## Searching crystals of four elements for a given volume per atom

Among 10 crystals of four elements, we look for one with a volume per atom of 22.9 Å³, to within 1.0 Å³. Each candidate is calculated in turn, with revPBE+D3(BJ) in CP2K.

The table below gives the mean atomic mass of each candidate, which is known beforehand.

| candidate | mean atomic mass (u) |
|---|---|
| Al2InSb2As (P3m1) | 81 |
| AlB2AsN2 (Cm) | 25 |
| Cd3Hg2SeS4 (R3m) | 95 |
| K4ZnAsP (R3m) | 47 |
| Cs4ZnAsP (R3m) | 100 |
| Rb4ZnAsP (R3m) | 73 |
| GaB3PN3 (Pmm2) | 22 |
| Zn5CdSeS5 (P3m1) | 57 |
| AlGa2InO6 (R3) | 38 |
| Zn2Cd3SeS4 (R3m) | 68 |

Earlier results give a guide for crystals of four elements: when the mean atomic mass is higher, the volume per atom is mostly larger as well.

The first candidate, Rb4ZnAsP, comes out at 39.8 Å³.

Above the target, so we choose AlGa2InO6, whose mean atomic mass of 38 u is lower, and obtain 10.2 Å³.

Drawing a straight line through the two latest results, we expect the target near a mean atomic mass of 53 u. We take Zn5CdSeS5 (57 u) and get 20.6 Å³.

The last two results, joined by a straight line, suggest a mean atomic mass of about 61 u. Nearest among the rest is Zn2Cd3SeS4 with 68 u, and it comes out at 23.2 Å³.

This crystal meets the target, and we stop after four runs.